The task is to find, among 12 crystals that contain tellurium, a crystal with a formation energy of -0.1658 eV/atom, within 0.0200 eV/atom. The formation energy is computed for one candidate after another, using PET-OMat-S+D3(BJ) in UPET. Before starting, we collect the volume per atom of each candidate. These results come from earlier calculations and appear in the table below.

```
candidate            volume per atom (Å³)
ZnCd3Te3S (Amm2)                     30.5
Mg5TeSe4 (I-4m2)                     27.2
W2TeS3 (Imm2)                        19.5
BiSb5Te9 (Cm)                        32.3
Mo4Te2Se3S3 (P3m1)                   19.8
Zn2TeSe (P-4m2)                      25.4
Bi3Sb3Te3Se4S2 (P1)                  28.5
Sb4Te5Se (R-3m)                      30.6
BiSb3Te3S3 (R3m)                     28.2
Bi4TeSe5 (C2/m)                      29.3
WMoTe2S2 (Cm)                        21.4
InBi3Te3Se3 (R3m)                    30.0
```

Among crystals that contain tellurium, a larger volume per atom mostly goes with a higher formation energy. This is known from earlier results. It helps us choose the next candidate.

The first candidate is BiSb5Te9. Its formation energy comes out as -0.1432 eV/atom.

This is too high. So we choose a crystal with a smaller volume per atom: Sb4Te5Se, with 30.6 Å³. It gives -0.1620 eV/atom.

The tolerance is met. We have found the crystal after two runs.